### Biaxial strain in the (0001) plane required for a target volume per atom in Ga4SeS3 (P3m1)

For Ga4SeS3 (P3m1), the biaxial strain in the (0001) plane that gives a volume per atom of 22.37 Å³ within 0.05 Å³ is determined with PBE+D3(BJ), using VASP 6.6.1. Runs are restricted to -1.6, -0.8, 0, +0.8 and +1.6 %.

The initial calculation is performed at 0 % and yields 22.21 Å³.

The value obtained so far is too low. Since stretching a crystal usually gives it more volume, +0.8 % was run next, and 22.46 Å³ was obtained.

The search ends without a setting being found. The results for 0 % and +0.8 %, which are neighbours among the available settings, enclose 22.37 Å³, yet both lie outside the tolerance. +0.8 % comes closest, at 22.46 Å³. By linear interpolation, 22.37 Å³ would be reached at about +0.51 %.